For TaW3 (Pm-3n), the question is at which biaxial strain in the (110) plane the volume per atom reaches 16.72 Å³, within 0.03 Å³. Calculations with PBEsol in VASP 6.6.1 answer it one run at a time. Only the following settings can be computed: -2, -1, 0, +1 and +2 %.

The first run, at +1 %, gives 16.62 Å³.

The value so far is too low. Since stretching a crystal usually gives it more volume, the next setting to try is +2 %, on the side this points to. It gives 16.78 Å³. Here the search comes up empty. The results for +1 % and +2 % lie on either side of 16.72 Å³, and there is no setting between them to try. Neither is within the tolerance, though +2 % is the closer one, with 16.78 Å³. Joining the two results with a straight line gives an estimate of about +1.6 %.